Which of these 14 crystals that contain tantalum has an elastic constant C11 of 642.6 GPa, within 10.0 GPa? We calculate the elastic constant C11 one candidate at a time with PBEsol in the unnamed code. The table below collects the volume per atom of each candidate, taken from earlier calculations.

| candidate | structure | volume per atom (Å³) |
|---|---|---|
| TaAl3Ru2 | P4mm | 14.288 |
| Ba2TaRuO6 | P4/mmm | 13.097 |
| TaVMoC2 | R3m | 11.237 |
| Ta2IrW | P4/mmm | 16.221 |
| HfTa2C3 | I4/mmm | 11.310 |
| TaAl5Rh4 | P4/mmm | 13.763 |
| Rb4TaGaF12 | P-3m1 | 17.677 |
| Zr2TaC2N | P-3m1 | 11.780 |
| Ta2W3C5 | P-6m2 | 10.661 |
| HfTaNbC3 | P3m1 | 11.357 |
| TaNbRuC | P-6m2 | 13.528 |
| TaIr3 | Cu3Au type | 14.639 |
| Ta3MoN2 | P3m1 | 12.927 |
| Ta2Ag | CdI2 type | 17.525 |

Earlier results for crystals that contain tantalum show that those with a larger volume per atom mostly have a lower elastic constant C11. We use this to guide the choice.

The first candidate is Ta2Ag, and it gives 270.7 GPa. To bring the value up to the target, we chose a crystal with a smaller volume per atom, namely Zr2TaC2N at 11.780 Å³. The result is 521.3 GPa. The value is too low, so we went for TaVMoC2, which has a smaller volume per atom of 11.237 Å³. It gives 486.7 GPa. With TaVMoC2, the value went the wrong way. So the volume per atom is only part of the picture, and we continue. To bring the value up to the target, we chose a crystal with a smaller volume per atom, namely Ta2W3C5 at 10.661 Å³. The result is 637.2 GPa. So this is the crystal we were looking for, and the search ends after four runs.